Using GPAW with HSE06@PBE, we go through 16 films with (001) faces, one at a time, to find an electron affinity of 3.539 eV within 0.100 eV. All calculations start from structures relaxed earlier with PBEsol. Earlier calculations give the band gap of each candidate, listed below.

| candidate | crystal structure | film | band gap (eV) |
|---|---|---|---|
| TaNO(001) | C2/m | 12.8 Å | 2.91 |
| K2MgH2F2(001) | I4/mmm | 19.9 Å | 4.45 |
| NaBr(001) | rock salt | 8.9 Å | 5.40 |
| Pb2P2S7(001) | C2 | 21.8 Å | 2.79 |
| Li3Ag2I5(001) | – | 15 Å, Ag at the surface | 1.91 |
| Ta3N5(001) | Cmcm | 10.2 Å | 2.39 |
| HfO2(001) | rutile | 8.0 Å | 4.79 |
| CaO(001) | rock salt | 7.2 Å | 4.25 |
| ZrGeO4(001) | I4_1/a | 13.2 Å | 5.91 |
| RuSe2(001) | Pa-3 | 5.9 Å | 1.20 |
| NaH(001) | rock salt | 16.8 Å | 4.10 |
| KI(001) | rock salt | 14.0 Å | 4.94 |
| AlGaInN3(001) | P2_1 | 4.9 Å | 2.43 |
| HfGeO4(001) | I4_1/a | 10.4 Å | 5.63 |
| Na2S(001) | Pnma | 12.5 Å | 2.89 |
| SnO2(001) | Pa-3 | 10.2 Å | 2.03 |

We let earlier results for films with (001) faces guide the choice. In those, the ones with a larger band gap mostly have a smaller electron affinity.

The first candidate is Li3Ag2I5(001), with an electron affinity of 3.770 eV.

That is too high, so the next candidate should have a larger band gap: SnO2(001), with 2.03 eV. It gives 6.579 eV.

The rule of thumb does not hold for SnO2(001), whose result moved away from the target. Other factors besides the band gap matter, so we carry on. We need to come down, so we try a larger band gap: HfO2(001) at 4.79 eV, which gives 1.655 eV.

Drawing a straight line through the two latest results suggests a band gap of about 3.73 eV. The closest remaining candidate is NaH(001) (4.10 eV), which gives 0.815 eV.

The result for NaH(001) moved away from the target, against the rule of thumb, so the band gap is not all that counts. The search goes on. With the result below the target, the next choice is AlGaInN3(001), which has a smaller band gap of 2.43 eV. Its result is 4.259 eV.

A straight line through the last two results puts the target at a band gap of about 2.78 eV. Of the crystals left, Pb2P2S7(001) comes nearest, at 2.79 eV, and gives 3.511 eV.

That meets the target of 3.539 eV, and this crystal is the one we were after.